# Search over pressure for a wanted lattice parameter c of Ba2Bi2O5 (P2_1/c)

The aim of this search is to find the pressure at which the lattice parameter c of Ba2Bi2O5 (P2_1/c) reaches 5.8766 Å, within 0.0100 Å. Each setting is checked by a calculation with PBEsol in VASP. The available settings are 0, 1.5, 3 and 4.5 GPa, and runs at any other setting are not possible.

The first run, at 0 GPa, gives 6.1640 Å.
The value obtained so far is too high. Because pressure usually shortens the lattice parameters, the search moves to 1.5 GPa, which gives 6.0551 Å.
The linear estimate from the last two runs is about 4.0 GPa. Taking the nearest available setting, 4.5 GPa, the calculation gives 5.8703 Å.
Since the result falls inside the tolerance, the search is complete after three runs.